## The biaxial strain in the (0001) plane at which Sb2TeSe2 (R-3m) reaches a target mean nearest-neighbour distance

Using PBE+D3(BJ) in VASP, we determine the biaxial strain in the (0001) plane at which Sb2TeSe2 (R-3m) attains a mean nearest-neighbour distance of 2.863 Å, to within 0.002 Å. We compute this quantity only at -2, -1, 0, +1 and +2 %.

The search begins at 0 %, which yields 2.880 Å.

With the current value too high, we turn to −2 %, because stretching a crystal usually moves its atoms apart. This run yields 2.862 Å.

With this value inside the tolerance around the target of 2.863 Å, the search concludes.

Between the runs, an interpolation gives exactly 2.863 Å at roughly −1.89 %.